Calculations with LDA, performed in VASP 6.6.1, are used to locate the biaxial strain in the (0001) plane at which MgZnSe2 (P6_3mc) has a minimum direct gap of 1.325 eV, within 0.020 eV. Calculations are available only at the following settings: 0, +1.2, +2.4 and +3.6 %.

The first run, at 0 %, gives 1.589 eV.

Since the first run already used an extreme setting and its result came out too high, there was no choice about the direction of the next step. That step was +2.4 %, with a result of 1.314 eV. This meets the target within the tolerance, and two runs were needed in all.